**Locating a prescribed shear modulus within crystals that contain copper**

There are 14 crystals that contain copper to choose from. We look for one with a shear modulus of 73 GPa, within 2 GPa, calculating one candidate at a time with MACE-MPA-0 in MACE.

Earlier calculations give the volume per atom of every candidate. These values are collected in the following table.

```
candidate     structure  volume per atom (Å³)
AlCu2AgTe4        I-42m                28.568
Na6CuAgO4           R-3                15.811
Co2Cu4Pt            R3m                12.472
AlNiCu2           F-43m                12.036
GaInCu2O4         P-3m1                12.946
CuAg2O3            C2/c                13.546
Co2Cu3AuSn6        P312                19.229
Al2CuAgS4           I-4                20.238
AlCoCuRh          F-43m                12.640
NaLi2CuO2          I4mm                12.114
CoCu5Sn2           Pmm2                14.067
ZnCu2SiSe2S2         C2                20.124
Mn2FeCu4Pt         Pmm2                13.107
CoCu           I4_1/amd                11.460
```

Among crystals that contain copper, a larger volume per atom has in earlier results mostly gone together with a lower shear modulus. The search draws on this tendency. Starting with Na6CuAgO4, we obtain 11 GPa. The next candidate, CoCu, has a smaller volume per atom of 11.460 Å³, since the last result was too low. It gives 72 GPa. The result falls within the tolerance around the target. This crystal is therefore the one looked for, found after two runs.